# Computational search for a given volume per atom in crystals of space group Imma

Among 12 crystals of space group Imma, one with a volume per atom of 11.147 Å³, within 0.200 Å³, is sought. The volume per atom is calculated for one candidate at a time at the PBE level with Quantum ESPRESSO 7.5.

The table below lists the previously known mean atomic mass of each candidate.

| candidate | mean atomic mass (u) |
|---|---|
| TiMoN | 52.6 |
| TiTaAl4 | 56.1 |
| SrAg2 | 101.1 |
| Y2TaBiO7 | 61.8 |
| Sn2BiSbO7 | 61.8 |
| AlInCdO4 | 45.5 |
| ZrHfSi2S2 | 65.0 |
| ZrTaAl4 | 63.4 |
| FeCo | 57.4 |
| YAlO3 | 32.8 |
| BaZrO3 | 55.3 |
| LaAlO3 | 42.8 |

The choice of candidates is guided by earlier results for crystals of space group Imma, in which those with a higher mean atomic mass mostly show a larger volume per atom.

1. A value of 16.963 Å³ is obtained for ZrHfSi2S2, the first candidate.
2. The value exceeds the target, so a candidate with a lower mean atomic mass is chosen. For LaAlO3 (42.8 u), 11.198 Å³ is obtained.

This crystal is therefore the one sought, and the search was ended after two runs.